AlCuO2 (P6_3/mmc): which strain along [0001] under uniaxial stress gives a mean nearest-neighbour distance of 1.871 Å, to within 0.002 Å? Calculations with CHGNet 0.3.0 in the chgnet package should answer this. Only -4.5, -3, -1.5 and 0 % can be run, and nothing else is available.

First run at 0 %: 1.887 Å. As the value is too high and stretching a crystal usually moves its atoms apart, the search moves to -1.5 %. This gives 1.870 Å. This is close enough to 1.871 Å, so the search ends here, after two runs.